**Control of band gap in MgSnO2 (P4mm) by pressure**

Using rSCAN in VASP, runs at several settings of the pressure are made until the band gap of MgSnO2 (P4mm) lies within 0.03 eV of 1.12 eV. The geometries were taken from an earlier relaxation with PBE+D3(BJ). Calculations are available only at 0, 1, 2 and 4 GPa.

The search begins at 0 GPa, with a result of 1.74 eV. Settings on only one side remain after the first run, at an extreme setting, returned a value that is too high. Running 1 GPa next gives 1.56 eV.

The last two runs, joined by a straight line, point to about 3.4 GPa. At 4 GPa, the nearest available setting, the result is 1.13 eV. This run is within the tolerance, and the search concludes after three runs.